Using WC in SIESTA 5.4.2, we calculate the band gap of 12 crystals of space group C2/m one by one until one reaches 0.760 eV within 0.040 eV. Before these calculations, all structures had been relaxed with PBEsol. The mean atomic mass is available for all candidates:

<table>
<tr><th>candidate</th><th>mean atomic mass (u)</th></tr>
<tr><td>Zr8C3N5</td><td>52.24</td></tr>
<tr><td>ScIn2Cu3O6</td><td>46.77</td></tr>
<tr><td>In2Cu3RhO6</td><td>51.60</td></tr>
<tr><td>Al7GaAs8</td><td>53.62</td></tr>
<tr><td>Sc2O3</td><td>27.58</td></tr>
<tr><td>CrAu4</td><td>167.98</td></tr>
<tr><td>Sc3Ga2N5</td><td>34.43</td></tr>
<tr><td>CdPb5Te6</td><td>159.50</td></tr>
<tr><td>CdPb5Se6</td><td>135.19</td></tr>
<tr><td>CdPb5S6</td><td>111.73</td></tr>
<tr><td>HfTi</td><td>113.18</td></tr>
<tr><td>InCu3Rh2O6</td><td>50.61</td></tr>
</table>

Among crystals of space group C2/m, a higher mean atomic mass has mostly gone with a smaller band gap in earlier results, and the choice follows this.

We start with Zr8C3N5. Its band gap comes out as 0.000 eV. The value falls short, so we choose a lower mean atomic mass. Sc2O3, with 27.58 u, gives 3.738 eV. A straight line through the last two results meets the target at a mean atomic mass of about 47.23 u, so we calculate ScIn2Cu3O6, the nearest remaining at 46.77 u, and get 1.103 eV. The last two results, joined by a straight line, point to a mean atomic mass near 49.27 u. Among those left, InCu3Rh2O6 at 50.61 u is closest, and it gives 0.766 eV. With the target, 0.760 eV, met, this is the crystal sought. The search ends after four runs.